The task was to find the strain along [010] under uniaxial stress that brought the density of LiGaCl4 (C2/m) to 2.85 g/cm³, within 0.01 g/cm³. Each run was a PBE+D3(BJ) calculation done in VASP 6.6.1. We could only run calculations at -3, -1.5, 0, +1.5 and +3 %, so we limited the search to these settings.

We started at -1.5 % and got 2.89 g/cm³. At this point the value was too high. We knew that stretching a crystal usually lowers its density, so we chose +1.5 % as the next setting, on the side that this pointed to. It gave 2.85 g/cm³. That was close enough, and the search ended here.